The question is at which pressure the minimum direct gap of Ba3ZnP2S (P4/mmm) reaches 0.738 eV, within 0.006 eV. I approached it with PBE calculations in Quantum ESPRESSO. Calculations can only be run at the following settings: 0, 0.5, 1 and 1.5 GPa.

At 0 GPa, the calculation gives 0.862 eV. With the first run at the end of the available range giving a value that is too high, all remaining settings lie on one side of it. Of these, 1 GPa is tried next and gives 0.776 eV. Drawing a straight line through the two most recent points puts the target near 1.44 GPa, so the next run is at 1.5 GPa, the closest setting available, and it yields 0.735 eV. That is close enough to the target of 0.738 eV, and the search concludes after three runs.